At which share of Nb replaced by In does the volume per atom of Nb (bcc) come to 25.6 Å³? We accept results within 0.4 Å³. The calculations use PBEsol in Quantum ESPRESSO 7.5. The runs are limited to 0, 25, 50, 75 and 100 %.

We begin with a run at 75 %. It gives 21.6 Å³. This is too low. One run does not show which way to go. So we make a second run at 50 %. It gives 18.9 Å³.

The last change made the result worse. So we go to the other side, to 100 %. This gives 25.8 Å³. This is within the tolerance of the target, so the search ends.